**Determination of the biaxial strain in the (001) plane that yields a target volume per atom in NaLiCl2 (P4/mmm)**

We determine the biaxial strain in the (001) plane at which the volume per atom of NaLiCl2 (P4/mmm) reaches 18.503 Å³ to within 0.080 Å³, using PET-MAD-S 1.6 calculations performed with UPET 0.3.1. Runs could be performed exclusively at -4.5, -3, -1.5 and 0 %, and no intermediate settings were considered.

The search starts at 0 % and returns 19.630 Å³.

The value obtained so far is too high. Since stretching a crystal usually gives it more volume, the next run used -3 %, which gave 18.760 Å³.

From a linear estimate through the last two points, the target is expected near -3.9 %. We therefore run at -4.5 %, the closest available setting, and obtain 18.338 Å³.

With the target of 18.503 Å³ falling between the results for -4.5 % and -3 %, and no further setting available between them, the search ends without a result inside the tolerance. The nearest value, 18.338 Å³, is obtained for -4.5 %. By linear interpolation, the target would correspond to approximately -3.9 %.